**Crystals of two elements screened by minimum direct gap**

We look for a minimum direct gap of 5.28 eV, within 0.20 eV, among 10 crystals of two elements. The minimum direct gap is calculated with rSCAN in VASP, one candidate at a time. The geometry of each crystal was relaxed earlier, using PBEsol. For each candidate we already know the mean atomic mass. The table lists it.

| candidate | mean atomic mass (u) |
|---|---|
| SiGe (R3m) | 50 |
| AgP2 (P2_1/c) | 57 |
| Ga2O3 (C2/m) | 37 |
| Si3N4 (P6_3/m) | 20 |
| AlSb (Pa-3) | 74 |
| OsSi (P2_13) | 109 |
| Si3Ge (Fmm2) | 39 |
| HfO2 (fluorite) | 70 |
| Rb3Sb (P6_3/mmc) | 95 |
| SiSn (R3m) | 73 |

Earlier results give us a rule of thumb for crystals of two elements. When the mean atomic mass is higher, the minimum direct gap is mostly smaller. This guides which candidate we try.

We begin with SiSn and get 0.70 eV.

Too low. The next candidate should have a lower mean atomic mass. We choose Si3N4, whose mean atomic mass is 20 u, and get 5.17 eV.

This is the crystal we were looking for.